At what thickness of a film with (110) faces is the density of states near the Fermi level of TiTa (CsCl type) equal to 1.827 states/eV per atom, within 0.010 states/eV per atom? We answer with PBE runs in VASP 6.6.1. Runs are possible only at 4.6, 6.9, 9.3 and 11.6 Å.

A first run at 4.6 Å yields 1.558 states/eV per atom. An end setting was used first and its value is too low. Only one side is left to search, and 9.3 Å comes next, with 1.687 states/eV per atom. The last step went the right way but not far enough, so the next run is at 11.6 Å, further on. It gives 1.829 states/eV per atom. This is within the tolerance, and the search stops here, after three runs.

The table below collects each run in turn, from first to last.

\begin{tabular}{lr}
\hline
thickness (Å) & DOS within 0.2 eV of the Fermi level (states/eV per atom) \\
\hline
4.6 & 1.558 \\
9.3 & 1.687 \\
11.6 & 1.829 \\
\hline
\end{tabular}